Selecting one of the crystals that contain magnesium by its band gap

The problem is to find which of 8 crystals that contain magnesium has a band gap of 3.0 eV, within 0.2 eV. The band gap is calculated with r2SCAN+D4 in the unnamed plane-wave code, for one candidate at a time.

Each candidate's mean atomic mass is known already, and the table below lists it.

| candidate | structure | mean atomic mass (u) |
|---|---|---|
| MgO | CsCl type | 20 |
| MgB4 | Pnma | 14 |
| MgB2 | AlB2 type | 15 |
| MgC2 | rutile | 16 |
| MgAl2O4 | spinel | 20 |
| MgSe | P6_3mc | 52 |
| MgV2O6 | C2/m | 25 |
| MgCl2 | R-3m | 32 |

Earlier results for crystals that contain magnesium show that those with a higher mean atomic mass mostly have a larger band gap as well. This guides the choice of the next candidate. We begin with MgB2, for which the calculation gives 0.0 eV. Too low a value calls for a higher mean atomic mass. The next candidate is MgCl2, at 32 u, and it yields 6.4 eV. A linear estimate from the last two results places the target near a mean atomic mass of 23 u. The closest remaining candidate is MgV2O6, with 25 u. It yields 3.0 eV. The result matches the target of 3.0 eV within the tolerance, so this is the crystal we were looking for.